Runs with LDA in the unnamed plane-wave code were used to locate the strain along [1-100] under uniaxial stress at which the minimum direct gap of Li8GeO6 (P6_3cm) equals 3.863 eV to within 0.005 eV. Only 0, +1.5, +3 and +4.5 % are available as settings for the runs.

A first calculation at +3 % returns 3.792 eV. Too low, and one result says nothing about the direction. The next run, at 0 %, gives 3.861 eV. That is within the tolerance, so the search stops here.